You wanted to know what strain along [010] under uniaxial stress brings the band gap of Li8SiGeO8 (Amm2) to 6.35 eV, give or take 0.01 eV. I ran HSE06 calculations in VASP to find out. These calculations start from structures relaxed earlier with PBE. I should mention that I'm limited to -0.5, 0, +0.5 and +1 %, and runs at any other setting aren't possible.

A first calculation at 0 % came out at 6.32 eV. Since the result is below the target and one run says nothing about the direction, I ran a second calculation at +1 %, which came to 6.26 eV.

Drawing a straight line through the last two results gives about −0.50 % for the target. The closest setting I could use was −0.5 %, and there the result was 6.35 eV. That falls within the tolerance, so no further runs were needed.